## Target Debye temperature in crystals that contain nitrogen

Which of 11 crystals that contain nitrogen has a Debye temperature within 10.0 K of 730.3 K? Candidates are calculated one by one with SevenNet-0 in SevenNet.

The candidates and their known mean atomic mass are as follows.

| candidate | mean atomic mass (u) |
|---|---|
| TaNb3N4 (Imm2) | 64 |
| TiCrN2 (P4/mmm) | 32 |
| In3AsPN (Imm2) | 77 |
| Hf2TiNbN4 (Cmmm) | 69 |
| ZrWN2 (P-3m1) | 76 |
| ScAlN2 (P4/mmm) | 25 |
| YSc4Al2N7 (Cm) | 30 |
| ZrTiCrN3 (I4mm) | 39 |
| Zr3HfN4 (C2/m) | 64 |
| Ge2SnN4 (R3m) | 46 |
| Ti2MoN3 (P-3m1) | 39 |

The candidates are crystals that contain nitrogen. For such crystals that contain nitrogen, earlier results link a higher mean atomic mass with a lower Debye temperature in most cases. The choice relies on this link.

The first calculation, for Hf2TiNbN4, yields a Debye temperature of 452.4 K. To bring the value up, ZrTiCrN3 is calculated next, with a lower mean atomic mass of 39 u. It yields 573.4 K. Below target. Next is ScAlN2, chosen for its lower mean atomic mass (25 u), with the result 899.7 K. Joining the two most recent results by a straight line indicates a mean atomic mass of about 32 u. Among those left, TiCrN2 (32 u) lies nearest and gives 628.6 K. Fitting a straight line to the last two points gives a target mean atomic mass near 29 u. YSc4Al2N7, with 30 u, is the nearest candidate left and gives 724.3 K. With this result the target of 730.3 K is met, and the search stops after five runs.